## Tuning the density of Al3CoNi2 (P4/mmm) by biaxial strain in the (001) plane

Using VASP 6.6.1 and PBEsol, a series of runs was performed on Al3CoNi2 (P4/mmm) to locate the biaxial strain in the (001) plane at which its density equals 6.18 g/cm³ within 0.01 g/cm³. The setting may take the values -1, 0, +1 and +2 % and no others.

A first calculation at 0 % gives a value of 6.15 g/cm³.

So far the value is too low. It is known that stretching a crystal usually lowers its density. The search therefore continues with −1 %, and the result is 6.18 g/cm³.

As this lies within the tolerance around the target value, 6.18 g/cm³, the search stops here after two runs.